Calculations with MACE-MPA-0 in MACE were used to find the thickness of a film with (110) faces at which the surface energy of TaNi2 (I4/mmm) came to 1.964 J/m², to within 0.006 J/m². Runs were available for 4.5, 6.7, 9 and 11.2 Å, and only for these.

A first run was made at 11.2 Å. It gave 1.988 J/m². Next came 6.7 Å, which gave 1.966 J/m². It was chosen because the first run, made at an extreme setting, had given a value that was too high, leaving settings on one side only. Since this met the target within the tolerance, the search was complete after two runs.